Which of 12 crystals that contain oxygen has a transverse speed of sound of 4.1 km/s, within 0.1 km/s, was determined by calculating the transverse speed of sound of the candidates one by one with SevenNet-0 in SevenNet.

The following table lists the candidates together with their volume per atom, taken from earlier calculations.

| candidate | structure | volume per atom (Å³) |
|---|---|---|
| ZrTiGe2O6 | R3m | 13.83 |
| GeCO4 | P2 | 10.58 |
| CsKHfH6O6 | R3 | 12.22 |
| NaCaO2 | P4/mmm | 13.97 |
| Sc2TeO2 | I4/mmm | 16.58 |
| AlGaO3 | R3m | 9.87 |
| Bi4IBr3O4 | Pm | 24.05 |
| Sc2TaNbO8 | Immm | 12.29 |
| KHf2BiO6 | Amm2 | 14.44 |
| K2Li8TaNbO10 | P1 | 11.40 |
| BaSr3In4O10 | P1 | 16.56 |
| Mg2TiSiO6 | R3 | 9.78 |

Earlier results for crystals that contain oxygen show that those with a larger volume per atom mostly have a lower transverse speed of sound. This trend was used to guide the choice of candidates.

For Mg2TiSiO6, the first candidate, the transverse speed of sound was calculated as 4.7 km/s. The value being above the target, the next candidate was Sc2TaNbO8, which has a larger volume per atom (12.29 Å³). It gave 3.8 km/s. A straight line through the last two results put the target at a volume per atom of about 11.45 Å³. Of the candidates left, K2Li8TaNbO10 came nearest, at 11.40 Å³, and gave 3.2 km/s. Contrary to expectation, the value obtained for K2Li8TaNbO10 lies further from the target, showing that the volume per atom alone does not govern the outcome. The search was continued. As the value was too low, AlGaO3 was taken next because of its smaller volume per atom of 9.87 Å³. A value of 4.1 km/s was obtained. Since this result lies within the tolerance, the search was concluded with this crystal.